The task is to pick, from 13 crystals that contain boron, a crystal whose minimum direct gap is 0.864 eV, within 0.200 eV. The minimum direct gap is computed with HSE06 in VASP 6.6.1, one candidate after another. The atomic positions and cell shapes were taken from a prior PBEsol relaxation. The table below lists the mean atomic mass of each candidate, which is known in advance.

| candidate | structure | mean atomic mass (u) |
|---|---|---|
| AlBP2 | R3m | 25 |
| BP | wurtzite | 21 |
| CuBO2 | P2_1/c | 27 |
| ScB3N4 | P-43m | 17 |
| Ba3BPO3 | P6_3/mmc | 63 |
| B3P2N | Imm2 | 18 |
| AlBN2 | R3m | 16 |
| Na2BH4ClO4 | P4/nmm | 13 |
| B6As | R-3m | 20 |
| AlBAs2 | R3m | 47 |
| Al2BN3 | Immm | 18 |
| In2BAs2P | I-4m2 | 70 |
| InBPN | R3m | 43 |

To choose the next candidate, it helps that for crystals that contain boron a higher mean atomic mass has mostly gone with a smaller minimum direct gap in earlier results.

The first candidate is BP, with a minimum direct gap of 3.635 eV.

Too high, so the next choice is AlBAs2, whose mean atomic mass is higher at 47 u. The result is 1.335 eV.

Since the result is too high, I moved to a crystal with a higher mean atomic mass, namely Ba3BPO3 (63 u), which gives 2.540 eV.

Against the trend, Ba3BPO3 ends up further from the target. That means the mean atomic mass does not account for everything. Since the result is too high, I moved to a crystal with a higher mean atomic mass, namely In2BAs2P (70 u), which gives 0.692 eV.

With this result the crystal counts as a match for 0.864 eV, and no further candidates need to be checked.